Finding a target degree of spin polarisation near the Fermi level among crystals that contain palladium

Here we have 14 crystals that contain palladium. We want one whose degree of spin polarisation near the Fermi level is 77.51 %, give or take 2.00 %. The runs use r2SCAN in VASP 6.6.1, one candidate at a time. We already have the volume per atom for all candidates from earlier calculations. They are listed below.

| candidate | structure | volume per atom (Å³) |
|---|---|---|
| CoPdGe | P4/nmm | 13.557 |
| V3Pd3Pt2Ge2 | P3m1 | 17.385 |
| Mn2CoPd | P4/mmm | 13.413 |
| MnFePd6 | P4/mmm | 14.625 |
| CoNi2Pd3 | Amm2 | 13.179 |
| CoPdPtRu | Pmmm | 14.205 |
| MnCoPd6 | P4/mmm | 14.567 |
| CoPdPtW | Pmmm | 14.192 |
| CoPd | NiAs type | 13.117 |
| NiPd3 | C2/c | 14.159 |
| CoNi4Pd2Pt | P4mm | 12.468 |
| Fe3Pd3Pt2 | P-4m2 | 14.184 |
| MnPdSb | half-Heusler | 19.946 |
| Ni4Pd | C2/m | 11.540 |

We choose the next candidate with a rule from earlier results. For crystals that contain palladium, the degree of spin polarisation near the Fermi level is mostly lower when the volume per atom is larger.

Our first choice is Mn2CoPd. The calculated degree of spin polarisation near the Fermi level is 26.33 %. The value is below the target. Next comes CoNi4Pd2Pt, whose volume per atom is smaller at 12.468 Å³. The result is 61.78 %. Linear estimate puts the volume per atom at about 12.049 Å³, so Ni4Pd (11.540 Å³) is next. It gives 78.78 %. We have found a match. Ni4Pd gives 78.78 %.